We calculate the mean nearest-neighbour distance of Sb (Pm-3m) with PBE in ABINIT at several values of the pressure until it equals 3.081 Å within 0.001 Å. The calculations can be run at 0, 0.5, 1 and 1.5 GPa and at no other setting.

Start at 1 GPa, which gives 3.089 Å. The value is too high. Since pressure usually brings the atoms closer together, the next setting is 1.5 GPa, which gives 3.081 Å. This matches 3.081 Å within the tolerance. The search ends after two runs.